**TaN (WC type): mean nearest-neighbour distance against thickness of a film with (11-20) faces**

At which thickness of a film with (11-20) faces does the mean nearest-neighbour distance of TaN (WC type) reach 2.156 Å, within 0.003 Å? Calculations with PBEsol in VASP answer this. Runs are possible only at 5.9, 7.3, 8.8 and 10.2 Å.

The search begins with a run at 8.8 Å, which gives 2.145 Å.

This is too low. One run does not show which way to go. A second run at 10.2 Å gives 2.156 Å.

This is close enough to the target of 2.156 Å. The search is complete.